# Screening crystals of four elements for a target minimum direct gap

Which of 15 crystals of four elements has a minimum direct gap of 1.1 eV, to within 0.1 eV? We calculate the minimum direct gap with r2SCAN+rVV10 in VASP, one candidate at a time.

The formation energy of each candidate is known from earlier calculations and is listed below.

| candidate | formation energy (eV/atom) |
|---|---|
| GeBiSbTe4 (Pm) | −0.1387 |
| ScAlInN3 (P3m1) | −1.1767 |
| Ge2Sb4Te7Se (Cm) | −0.1173 |
| Sn8Te3Se4S (Pm) | −0.3922 |
| Na2CaH2Cl2 (P4/mmm) | −1.2894 |
| Sc3Al2InN6 (C2) | −1.5511 |
| GaB2PN2 (Amm2) | −0.3356 |
| Li2TaNbO6 (C2) | −2.8799 |
| AlB2PN2 (Amm2) | −0.5782 |
| GeSnSeS (Pm) | −0.3774 |
| ScGe2BiTe5 (P3m1) | −0.4660 |
| Mg3Bi2S2Cl8 (C2/m) | −1.4177 |
| NbPb2BiO6 (Pmm2) | −1.8559 |
| MgCdSn2O4 (P4mm) | −1.6093 |
| LaNbPb2O6 (Pmm2) | −2.4647 |

A useful guide comes from earlier results for crystals of four elements. Those with a higher formation energy mostly have a smaller minimum direct gap, so we pick candidates with this in mind.

Starting with Ge2Sb4Te7Se, we obtain 0.3 eV.

Since we are below the target, we choose a crystal with a lower formation energy. AlB2PN2, at −0.5782 eV/atom, gives 1.2 eV.

This crystal meets the requirement, which completes the search.